The task is set for MgGeN2 (R-3m). At which strain along [0001] under uniaxial stress does its band gap come to 2.400 eV, within 0.008 eV? Calculations with PBE in FLEUR are used to answer this. Relaxation of the structures was done beforehand, with PBEsol. Runs are possible only at -0.8, 0, +0.8 and +1.6 %.

The first run is made at -0.8 %. It gives 2.511 eV.

Too high a value was returned by the first run. That run had been made at an extreme setting. For this reason the remaining candidates all lie on one side, and +0.8 % is taken next. The result is 2.404 eV.

This lies within the tolerance of the target. The search is finished after two runs.